We searched for the share of Ga replaced by In that brought the lattice parameter c of Ga6As5P (Cm) to 6.89 Å, within 0.03 Å, using PBEsol calculations performed with VASP 6.6.1. The grid of settings comprised 0, 16.7, 50, 83.3 and 100 % only.

A first calculation was made at 100 % and gave 7.42 Å. Since the result from the extreme setting used first was too high, all remaining candidates lay on one side of it. The run with 50 % followed and yielded 7.15 Å. The straight line through the previous two runs crossed the target at about 2 %. At 0 %, the setting nearest to this, the value was 6.88 Å. This lay close enough to the target of 6.89 Å, and the search stopped after three runs.

In the order of execution, the runs described in this section were as follows.

| share replaced (%) | c (Å) |
|---|---|
| 100 | 7.42 |
| 50 | 7.15 |
| 0 | 6.88 |